We look for the share of Na replaced by K that brings the lattice parameter a of NaH (rock salt) to 4.922 Å within 0.050 Å, calculating with r2SCAN in GPAW 26.7.0. Calculations are available only at the following settings: 0, 25, 50, 75 and 100 %.

Run 1 is made at 25 %. It gives 5.067 Å.

A second run at 75 % is needed, as the value is too high and one point alone cannot show which way to go. It yields 5.463 Å.

Assuming a straight-line dependence through the last two runs, the target would be met at about 7 %. At 0 %, the nearest available setting, the result is 4.794 Å.

The search ends without a match. Between 0 % and 25 % there is no further setting, and the target of 4.922 Å lies between their results. Neither is close enough. The nearer result belongs to 0 %, namely 4.794 Å. Interpolating linearly, the target would be reached at about 12 %.